Data on AlGa2N3 (I-4m2): biaxial strain in the (001) plane and the resulting density

At which biaxial strain in the (001) plane does the density of AlGa2N3 (I-4m2) come to 5.181 g/cm³, within 0.004 g/cm³? Calculations with PBEsol in VASP are used to answer this. Calculations are available only at the following settings: -1, -0.5, 0, +0.5 and +1 %.

The first setting tried is -0.5 %, and the value there is 5.239 g/cm³. It is known that stretching a crystal usually lowers its density. With the current value too high, the next run therefore uses +0.5 % and returns 5.192 g/cm³. The step was in the right direction but fell short. A run further on, at +1 %, yields 5.171 g/cm³. The target of 5.181 g/cm³ is bracketed by the neighbouring settings +0.5 % and +1 %, but neither result lies within the tolerance. The closest is +1 %, which gives 5.171 g/cm³. A linear interpolation between the two results suggests that the target would be reached at around +0.76 %. No setting is therefore selected.